## Selection of crystals that contain silver by effective hole mass

The aim is to identify, among 10 crystals that contain silver, a crystal whose effective hole mass is 0.69 mₑ within 0.04 mₑ. Calculations with mBJ in VASP are performed on one candidate at a time. Structural relaxation preceded these calculations and was performed with r2SCAN.

Earlier calculations provide the band gap of each candidate, as listed in the following table.

```
candidate       structure  band gap (eV)
AlInAg2Te4            I-4          1.390
AgHgBiS3               Cc          1.700
Mg2Ag4GeSnSe8          C2          1.363
MgAg2GeSe4            I-4          1.539
LiCdAgSiS4            I-4          2.845
YAgSe2         P2_12_12_1          1.739
InAg7O4              R-3m          0.868
CuAgSe               Cmcm          0.340
KScAg4O4            I-4m2          1.849
Zn2AlAgTe4          I-42m          2.088
```

For crystals that contain silver, the band gap and the effective hole mass have been found to rise together in most cases, which informs the selection of the next candidate. The first candidate is AgHgBiS3, and its effective hole mass comes out at 1.04 mₑ. Since the value exceeds the target, the search turns to a crystal with a smaller band gap, namely Mg2Ag4GeSnSe8 (1.363 eV). The result is 0.64 mₑ. A straight line through the last two results places the target at a band gap of about 1.405 eV. Among the remaining candidates, AlInAg2Te4 comes nearest, with 1.390 eV, and gives 0.39 mₑ. Against the expectation from the rule of thumb, AlInAg2Te4 gives a value further from the target. The band gap is therefore not the sole factor, and the search proceeds. As the result is too low, MgAg2GeSe4 is chosen next, its band gap of 1.539 eV being larger. It produces 0.70 mₑ. This crystal is therefore the one sought, and the search concludes.